The biaxial strain in the (010) plane at which the strain normal to the plane of Zn3CdTe2S2 (Cmm2) reaches -1.63 %, within 0.20 %, is sought. It is determined by calculations with PBEsol in VASP. Calculations are available only at the settings -2, -1, +1 and +2 %.

The first run, at -1 %, gives 0.82 %.

So far the value is too high. It is known that a crystal that is stretched in a plane usually gets thinner across it, and the search is therefore moved to +2 %, where -1.49 % results.

The tolerance is met, and no further runs are needed. In all, two runs were made.